Let us ask at what biaxial strain in its plane the film height of BiSbS3 (single layer) equals 6.10 Å, allowing a tolerance of 0.02 Å. The answer comes from calculations with PBEsol+D3(BJ), made in GPAW 26.7.0. Only a discrete set of settings can be examined here, namely 0, +1.5, +3 and +6 %.

The search starts at 0 %, where the calculation gives 6.55 Å. A value that is too high at the very edge of the range leaves only one side to search. Of the settings on that side, +3 % comes next. It gives 6.33 Å.

Drawing a straight line through the last two results, we expect the target at about +6.1 %. The closest setting we can use is +6 %. It gives 6.10 Å. With this result inside the tolerance, the search is complete. It took three runs.